# Search over thickness of a film with (110) faces for a target minimum direct gap in CdTe (zinc blende)

The aim here is to find the thickness of a film with (110) faces at which CdTe (zinc blende) has a minimum direct gap of 1.63 eV, within 0.04 eV. The minimum direct gap was calculated with PBEsol+D3(BJ) in SIESTA 5.4.2. The geometries entering these calculations come from a prior relaxation with PBE. The setting can take only the values 4.7, 7, 9.4 and 11.7 Å, and no other values were available for the calculations.

Starting at 11.7 Å, we obtain 1.34 eV. Because the first run was made at an extreme setting and its value came out too low, the search can move in one direction only. With 9.4 Å, the result is 1.51 eV. The last step went in the right direction but not far enough, so the next run goes further, to 7 Å. It gives 1.61 eV. This is within the tolerance of the target, and the search ends here.